### WSeS (Cm): finding the biaxial strain in the (100) plane that gives the wanted effective hole mass

The question is at what biaxial strain in the (100) plane the effective hole mass of WSeS (Cm) reaches 0.81 mₑ, to within 0.01 mₑ. It is answered by calculations with GFN1-xTB in tblite. The set-up allows -1.6, -0.8, 0, +0.8 and +1.6 % only, so any answer has to come from one of these.

We begin at 0 %, which gives 0.73 mₑ. As the value is too low and a single run gives no direction, the next run is at -0.8 %. It comes out at 0.77 mₑ. A straight line through the last two runs reaches the target at about -1.60 %. The nearest setting available is -1.6 %, which gives 0.83 mₑ. Closing this one unmatched. -1.6 % is the closest result (0.83 mₑ), but like its neighbour it sits outside the tolerance. Since 0.81 mₑ lies between the results for -1.6 % and -0.8 %, a straight-line estimate puts it at about -1.33 %.